### Searching among crystals that contain cadmium for a chosen minimum direct gap

Which of 14 crystals that contain cadmium has a minimum direct gap of 0.37 eV, within 0.08 eV? The minimum direct gap is calculated with PBE in Quantum ESPRESSO, one candidate at a time. The table below lists the candidates together with their volume per atom, as obtained in earlier calculations.

```
candidate    structure  volume per atom (Å³)
Mg3Cd5O8            Pm                  15.0
MgCd5Se3S3        P3m1                  27.4
MgCdSeS           Pmm2                  26.4
Be3Cd3Se5S        P3m1                  22.7
ZnCd3Te3Se         R3m                  32.9
Cd6PbS7            R3m                  27.4
Cd4Te3Se            Cm                  34.7
Cd6HgTe7           R3m                  36.5
CdSe          wurtzite                  29.9
MgGa4CdO8        F-43m                  11.4
Mg2Cd2TeSe3         Cm                  30.0
CdSiO3            R-3c                   9.5
Cd2SeS          Pmn2_1                  27.9
CaCdF4          P4/mmm                  13.9
```

The choice of candidates is guided by a trend seen in earlier results for crystals that contain cadmium, in which a larger volume per atom is mostly accompanied by a smaller minimum direct gap.

Calculated first, Cd2SeS has a minimum direct gap of 0.63 eV. The result exceeds the target, and the search turns to a larger volume per atom. The choice is Mg2Cd2TeSe3, at 30.0 Å³, which yields 1.00 eV. With Mg2Cd2TeSe3, the value moved in the wrong direction, a reminder that the volume per atom is only a rough guide. The search proceeds. Since the value is too high, the next candidate should have a larger volume per atom. Cd4Te3Se, with 34.7 Å³, gives 0.38 eV. This crystal fulfils the requirement, and no further candidates need to be examined.